Which of 10 crystals that contain titanium has a Young's modulus of 176.48 GPa, within 10.00 GPa? The Young's modulus was calculated for one candidate at a time with PET-OMat-S in UPET.

The table below gives, for each candidate, the formation energy obtained in earlier calculations.

| candidate | structure | formation energy (eV/atom) |
|---|---|---|
| ZrTi3MoN5 | R3m | −1.45 |
| Ti2CuMo | P4/mmm | −0.14 |
| TiNbSi4 | Amm2 | −0.50 |
| TiV3Al2C2 | P3m1 | −0.59 |
| Ti3CdC | Pm-3m | −0.48 |
| Ti2VC3 | Immm | −0.75 |
| TiMn2Mo | Heusler | −0.23 |
| TiTaN2 | Imm2 | −1.39 |
| TiFePd | Imma | −0.22 |
| TiCo6Si3Ge3 | P6mm | −0.41 |

The selection is guided by earlier results for crystals that contain titanium: in these, a higher formation energy mostly goes with a lower Young's modulus.

The first candidate is TiMn2Mo, whose Young's modulus comes out as 260.87 GPa. As the result exceeds the target, the search moves to a higher formation energy. The next candidate, Ti2CuMo (−0.14 eV/atom), yields 101.87 GPa. Linear estimate from the last two points: target at a formation energy of about −0.18 eV/atom. Closest remaining candidate: TiFePd, at −0.22 eV/atom. Result: 163.96 GPa. The search ends here without a match. Going by the results so far and the rule that guided the search, the wanted crystal should have a formation energy between −0.23 eV/atom and −0.22 eV/atom, but none of the untried candidates falls in that range. The closest result was that of TiFePd, at 163.96 GPa.